Search among crystals that contain zirconium for a target elastic constant C13

The question for this part of the work was which of 11 crystals that contain zirconium reaches an elastic constant C13 of 215.9 GPa, within 6.0 GPa. We answered it with PET-OMAD-S calculations in UPET, one candidate after another. For each of the candidates, the formation energy is available from previous calculations, as shown below.

```
candidate	structure	formation energy (eV/atom)
Zr3Hf3Al6C10	P3m1	-0.6129
ZrNbC	R3m	-0.5837
ZrMo3N4	P-3m1	-0.8155
ZrHf2C2N	P3m1	-1.3733
ZrHf3Al2C2	P3m1	-0.7264
ZrSn3Te8	R-3m	-0.2640
Zr4AuP	P4/mcc	-0.7552
BaZrAg2Sb4	P4mm	-0.4764
ZrPd12Si3Ge2	P-6	-0.6883
Zr3Nb2N5	R-3m	-1.6498
ZrSiS	P4/nmm	-1.3510
```

For crystals that contain zirconium, previous results indicate that the elastic constant C13 tends to be lower where the formation energy is higher, and the choice of the next candidate followed this trend.

The search opened with ZrPd12Si3Ge2, which gave 169.4 GPa.

With the value below the target, we moved to ZrMo3N4, whose formation energy of −0.8155 eV/atom is lower, and found 200.2 GPa.

That was lower than wanted, so the search continued with ZrSiS, which has a lower formation energy at −1.3510 eV/atom. Its result was 73.9 GPa.

The value for ZrSiS went the wrong way, contrary to the rule we had assumed, so other influences besides the formation energy must play a part. We kept searching. Since the value lay below the target, the next candidate was Zr3Nb2N5, which has a lower formation energy of −1.6498 eV/atom, and its calculation returned 214.5 GPa.

The search therefore stopped with this crystal as the one being looked for.